At which share of Ga replaced by Al does the volume per atom of HfZn3Ga3 (R-3m) reach 17.471 Å³, within 0.010 Å³? I answer this question with calculations using PBEsol in the unnamed plane-wave code. The available data are limited to the settings 0, 33.3, 66.7 and 100 %.

A first calculation at 0 % yields 17.427 Å³.

I began at one end of the range of settings, and the result there was too low. All remaining candidates lie on the opposite side, so the second run uses 66.7 %. It gives 17.540 Å³.

Drawing a straight line through the two most recent points, I expect the target at about 26 %. The nearest setting I can use is 33.3 %, giving 17.467 Å³.

This lies within the tolerance of the target, so I end the search here, after three runs.